Here 11 crystals that contain cobalt are checked one at a time for a volume per atom of 13.1 Å³, to within 0.2 Å³, using PBE in VASP. The table below gives the mean atomic mass of each candidate, which is known beforehand.

```
candidate,structure,mean atomic mass (u)
PrTmFe4Co13,R3m,68.39
TiCo2MoSi2,P2_1/m,52.98
Ti2VCo3Si3,Amm2,45.30
LaCo2As2,I4/mmm,81.32
Y3MnCo,Pnnm,76.12
CoCuGe2O6,R3,36.37
CoNiRuGe6,C2/c,72.72
Ho2Fe4Co13,R3m,69.44
HfCo6Ge6,P6/mmm,74.45
V3Co3B,Fd-3m,48.63
CoRh2O4,spinel,46.96
```

We can use a trend seen before in crystals that contain cobalt: a higher mean atomic mass mostly comes with a larger volume per atom. It points to the next candidate.

The search opens with CoRh2O4, whose volume per atom is 11.2 Å³. That is below the target. A crystal with a higher mean atomic mass should help, so TiCo2MoSi2 (52.98 u) is next, giving 12.8 Å³. The result is too low. We move to PrTmFe4Co13, whose mean atomic mass is higher at 68.39 u, and get 13.0 Å³. That fits the target of 13.1 Å³. The crystal is found after three runs.